Search over the biaxial strain in the (0001) plane for a target minimum direct gap of Al2Ga3InN6 (R3)

Calculations with PBEsol in Quantum ESPRESSO 7.5 were used to establish the biaxial strain in the (0001) plane at which Al2Ga3InN6 (R3) attained a minimum direct gap of 1.99 eV, with a tolerance of 0.03 eV. The grid of settings comprised -3, -1.5, 0, +1.5 and +3 % only.

The first run, at +3 %, gave 1.58 eV.

The starting run was made at the end of the available range, and its value was too low. Only settings on one side were left, and 0 % was tried next. It gave 1.97 eV.

This lay close enough to the target of 1.99 eV, and the search stopped after two runs.